# Finding the strain along [010] under uniaxial stress that gives La3Sc (Imm2) the wanted mean nearest-neighbour distance

For La3Sc (Imm2), I look for the strain along [010] under uniaxial stress that brings the mean nearest-neighbour distance to 3.4690 Å, with a tolerance of 0.0020 Å. Each run is an r2SCAN calculation in VASP 6.6.1. I can only run the calculation at the following settings: -2.4, -1.2, 0, +1.2 and +2.4 %.

I begin at -2.4 %, which gives 3.4635 Å.
My result is too low at this point. Since stretching a crystal usually moves its atoms apart, the next setting should be 0 %. It gives 3.4871 Å.
The target lies between the results at -2.4 % and 0 %, so I try -1.2 %, which lies between them. It gives 3.4755 Å.
I have to stop here without a setting that works. The target, 3.4690 Å, falls between the results for -2.4 % and -1.2 %, and these are adjacent settings. The nearer result belongs to -2.4 % (3.4635 Å). Linear interpolation gives about -1.8 % for the target.